The density of states near the Fermi level of films that contain nickel and the choice of a suitable crystal

From 15 films that contain nickel, a crystal is to be identified whose density of states near the Fermi level is 0.8 states/eV per atom, within 0.1 states/eV per atom. The density of states near the Fermi level is obtained one candidate at a time from PBEsol calculations in Quantum ESPRESSO. The mean nearest-neighbour distance of each candidate is known from earlier calculations and is listed below.

```
candidate       crystal structure                     film  mean nearest-neighbour distance (Å)
MnNi2Ge(110)              Heusler                    6.1 Å                                2.423
FeCoNi(010)                  Imm2                    7.0 Å                                2.429
CoNiSiGe(110)                Pmm2                    4.4 Å                                2.329
Al4NiRu(11-20)               R-3m                    8.1 Å                                2.416
MnFeNi2(001)                    –   9 Å, Mn at the surface                                2.444
Ni4Mo(001)                   I4/m                    7.0 Å                                2.423
Co2NiSi6(100)                Immm                    3.8 Å                                2.277
TaNiSi(110)          half-Heusler                    6.0 Å                                2.369
NiMo2(101)                 I4/mcm                    3.7 Å                                2.358
Ni2Ge(10-10)             P6_3/mmc                    6.9 Å                                2.339
CoNiSi2(110)               P4/mmm                   11.8 Å                                2.344
NiSe(11-20)                   R3m                   19.7 Å                                2.330
NiPd(11-20)                  R-3m                    5.3 Å                                2.462
ZnBe2Ni3(110)                   –  11 Å, Zn at the surface                                2.231
NiS(11-20)                    R3m                   18.8 Å                                2.198
```

Among films that contain nickel, a larger mean nearest-neighbour distance has in earlier results mostly gone with a higher density of states near the Fermi level, and the search is guided accordingly.

The first candidate is NiMo2(101), whose density of states near the Fermi level comes out as 1.3 states/eV per atom. The value is too high. Taking Co2NiSi6(100) next, whose mean nearest-neighbour distance is 2.277 Å and thus smaller, gives 0.5 states/eV per atom. A straight line through the last two results puts the target at a mean nearest-neighbour distance of about 2.307 Å. Of the crystals left, CoNiSiGe(110) comes nearest, with 2.329 Å. It gives 0.8 states/eV per atom. As this agrees with the target value of 0.8 states/eV per atom within the tolerance, this crystal is the one sought.